There are 9 films with (100) faces that contain indium to choose from. The aim is a density of states near the Fermi level of 0.53 states/eV per atom, within 0.01 states/eV per atom. Candidates are calculated one after the other with PBE in the unnamed plane-wave code. For each candidate, the mean nearest-neighbour distance has already been calculated. We collect these values here.

| candidate | crystal structure | film | mean nearest-neighbour distance (Å) |
|---|---|---|---|
| MgIn3(100) | I4/mmm | 6.9 Å | 3.2355 |
| GaIn5Pt3(100) | I-4m2 | 9.1 Å | 2.6955 |
| InPd2Sb(100) | Pmma | 7.9 Å | 2.7097 |
| InAu2Pd6Sb3(100) | – | 8 Å, Au at the surface | 2.7196 |
| In4CuAg(100) | I422 | 13.8 Å | 2.8087 |
| Al2InPd6Sb3(100) | – | 8 Å, Al at the surface | 2.6612 |
| In3Cu5O4(100) | P2 | 9.0 Å | 1.9743 |
| InPd6Sn2Sb3(100) | – | 8 Å, Sn at the surface | 2.7169 |
| AlIn2SbP2(100) | I4mm | 7.4 Å | 2.5249 |

Among films with (100) faces that contain indium, a larger mean nearest-neighbour distance mostly goes with a higher density of states near the Fermi level. We use this to guide the search.

A first calculation, for InPd2Sb(100), gives a density of states near the Fermi level of 0.45 states/eV per atom. Too low. We move to a larger mean nearest-neighbour distance and select In4CuAg(100), with 2.8087 Å. There the value is 0.45 states/eV per atom. The value is too low. A larger mean nearest-neighbour distance is called for, so MgIn3(100) comes next (3.2355 Å). The result is 0.57 states/eV per atom. The search ends here without a match. The results so far, together with the rule that guided the search, place the wanted crystal at a mean nearest-neighbour distance between 2.8087 Å and 3.2355 Å. None of the untried candidates lies in that range. The closest result was that of MgIn3(100), at 0.57 states/eV per atom.